Using MACE 0.3.16 with MACE-MPA-0, we locate the biaxial strain in the (001) plane at which ZrHfPb2O6 (Pmm2) reaches a density of 8.788 g/cm³ to within 0.010 g/cm³. The available settings are limited to -2, -1, 0, +1 and +2 %.

Our starting point is +2 %, with a result of 8.523 g/cm³.

We know that stretching a crystal usually lowers its density. As the present value is too low, the search continues with +1 % and obtains 8.620 g/cm³.

A linear estimate from the last two runs places the target near -0.7 %. We run the closest available setting, -1 %, and obtain 8.767 g/cm³.

A further step in the same direction, to -2 %, gives 8.793 g/cm³.

The search therefore ends after four runs, since the result falls within the tolerance.

By interpolation, the value would equal 8.788 g/cm³ at approximately -1.81 %.

All runs from the procedure above appear in the following table in the order we carried them out.

```
strain (%)  density (g/cm³)
2                     8.523
1                     8.620
-1                    8.767
-2                    8.793
```